# Search among crystals of space group R3 that contain oxygen for a specified lattice parameter a

This memo reports a search among 11 crystals of space group R3 that contain oxygen for one with a lattice parameter a of 5.42 Å, to within 0.03 Å. Candidates are calculated one after another with r2SCAN+rVV10 using the unnamed plane-wave code. Each candidate's mean atomic mass is available beforehand, as listed here.

| candidate | mean atomic mass (u) |
|---|---|
| TiZn2SnO6 | 39.33 |
| AlGaIn2O6 | 42.23 |
| PtIClO8 | 44.13 |
| TiZn2GeO6 | 34.73 |
| Mg2CdHg3O6 | 71.57 |
| MgZn3Cd2O6 | 45.10 |
| Zn2SiSnO6 | 37.35 |
| ZrTiZn2O6 | 36.58 |
| Li2BiPO6 | 34.98 |
| TiZn2PbO6 | 48.18 |
| MgZnGe2O6 | 33.09 |

Guided by earlier results for crystals of space group R3 that contain oxygen, where a higher mean atomic mass mostly came with a larger lattice parameter a, the search picks candidates accordingly.

First up is Zn2SiSnO6, at 5.05 Å. Too low. Moving to a higher mean atomic mass, the next candidate is TiZn2PbO6 (48.18 u), which gives 5.25 Å. Next, Mg2CdHg3O6, picked for its higher mean atomic mass of 71.57 u because the last value was too low. It returns 5.94 Å. Search status: closed without a match. Based on the results so far and the rule guiding the search, the wanted crystal should have a mean atomic mass between 48.18 u and 71.57 u. None of the untried candidates falls in that range. The closest result was that of TiZn2PbO6, at 5.25 Å.